Strain along [100] under uniaxial stress required for a given uniaxial stress of ReMoO6 (P4/mmm)

Question: at which strain along [100] under uniaxial stress does the uniaxial stress of ReMoO6 (P4/mmm) reach -5.9 GPa, within 1.0 GPa? Calculations with MACE-MPA-0 in MACE are used to answer it. The settings at which a run can be performed are -2, -1, +1 and +2 %, and no intermediate values are available.

The search starts at +1 %, which gives 5.0 GPa.

-1 % is chosen next because the value so far is too high and more stretching needs more tensile stress. It gives -5.5 GPa.

This is within the tolerance of the target, and the search stops after two runs.